We want to find the thickness of a film with (110) faces that brings the work function of NiH (rock salt) to 4.572 eV, with a tolerance of 0.006 eV, using PBE calculations in VASP. Runs are available only at 5.3, 10.5, 15.8 and 21.1 Å, and no intermediate settings may be used.

We begin at 10.5 Å and obtain 4.474 eV.
That lies too low, but with only one result we cannot yet tell which way to move. A second run at 21.1 Å gives 4.457 eV.
Since the value moved away from the target, we go to 5.3 Å on the other side instead and find 4.570 eV.
The result is within the tolerance of the target, so we stop here, having made three runs.